The aim is a uniaxial stress of −5.1 GPa for BaZrO3 (cubic perovskite), within 0.8 GPa. The strain along [001] under uniaxial stress required is searched for with rigid-ion Morse in LAMMPS 22 Jul 2025. Calculations are available for -2, -1, +1 and +2 % only.

At +1 %, the first run yields 3.2 GPa. The result is too high, and more stretching needs more tensile stress. The next setting is therefore −1 %, for which −3.7 GPa is obtained.

The change was in the right direction but too small. A run further on, at −2 %, gives −7.8 GPa. Neither −2 % nor −1 %, adjacent among the available settings, gives a result within the tolerance, although the target of −5.1 GPa lies between them. The closest result, −3.7 GPa, is obtained for −1 %. The target would be reached at about −1.3 % on a linear estimate.